Tuning the density of InSe (P6_3/mmc) through the biaxial strain in the (0001) plane

For InSe (P6_3/mmc), we look for the biaxial strain in the (0001) plane that brings the density to 5.32 g/cm³, allowing a tolerance of 0.01 g/cm³. Each run is an r2SCAN+D4 calculation in the unnamed plane-wave code. The settings open to us are limited to -0.8, 0, +0.8 and +1.6 %, so only these can be considered.

Our starting point is 0 %. There the result is 5.37 g/cm³.

The result is too high. Physics helps with the next choice here: stretching a crystal usually lowers its density. Following this, we move to +0.8 %, which gives 5.32 g/cm³. The result is within the tolerance of the target value, so no further runs are needed. In total the search took two runs.